Using PBE as run in SIESTA, calculations are performed for AlBiO3 (R3m) at several values of the pressure until its lattice parameter a lies within 0.004 Å of 5.358 Å. It should be kept in mind that the runs are restricted to the settings 0, 2.5, 5 and 7.5 GPa.

Starting at 0 GPa, the calculation returns 5.414 Å.
Pressure usually shortens the lattice parameters, as is known from physics. With the current value too high, this fixes the side on which the next setting lies, and 2.5 GPa was therefore run. Its result was 5.383 Å.
Drawing a straight line through the last two runs places the target near 4.5 GPa. The closest setting that can be used is 5 GPa, and there the result is 5.357 Å.
This is close enough to the target to end the search, which took three runs in total.

Each of the runs mentioned above is listed in the table that follows, in the order of calculation.

| pressure (GPa) | a (Å) |
|---|---|
| 0 | 5.414 |
| 2.5 | 5.383 |
| 5 | 5.357 |